# Searching crystals that contain zirconium for a crystal with a given bulk modulus

We calculate the bulk modulus of 12 crystals that contain zirconium one by one with PET-OMat-S in UPET until one reaches 215 GPa within 7 GPa. Earlier calculations provide the formation energy of each candidate, listed below.

<table>
<tr><th>candidate</th><th>formation energy (eV/atom)</th></tr>
<tr><td>Zr2TiNbN4 (P4/mmm)</td><td>-1.547</td></tr>
<tr><td>ZrSi5N8 (I-4)</td><td>-1.020</td></tr>
<tr><td>ZrWTe8 (P422)</td><td>-0.278</td></tr>
<tr><td>Sc5ZrGaTe2 (Amm2)</td><td>-0.701</td></tr>
<tr><td>Zr2ZnAl2Ni (C2/m)</td><td>-0.444</td></tr>
<tr><td>Zr2NiPt (P4/mmm)</td><td>-0.645</td></tr>
<tr><td>ZrHf3 (P-6m2)</td><td>0.001</td></tr>
<tr><td>Zr4V4ReW3 (C2/m)</td><td>-0.166</td></tr>
<tr><td>ZrWMoC2 (R3m)</td><td>-0.237</td></tr>
<tr><td>ZrNb2IrSi4 (Pm)</td><td>-0.549</td></tr>
<tr><td>ZrNbC2 (P-3m1)</td><td>-0.727</td></tr>
<tr><td>Zr2Hf3CrN6 (P2/m)</td><td>-1.562</td></tr>
</table>

For crystals that contain zirconium, earlier results show that the bulk modulus mostly falls as the formation energy rises, with a higher formation energy giving a lower bulk modulus. This steers the search.

For Sc5ZrGaTe2, the first candidate, we get 74 GPa.

To bring the value up, we take Zr2Hf3CrN6, a crystal with a lower formation energy of -1.562 eV/atom. The result is 247 GPa.

The linear estimate through the last two points is a formation energy of -1.403 eV/atom. The nearest candidate still open is Zr2TiNbN4, with -1.547 eV/atom. The result is 256 GPa.

Zr2TiNbN4 does not follow the rule of thumb: its result moves away from the target. Other factors besides formation energy play a part, and we keep searching. We are above the target and move to a higher formation energy: ZrSi5N8, at -1.020 eV/atom, yields 218 GPa.

With this result the crystal matches 215 GPa, and the search stops after four runs.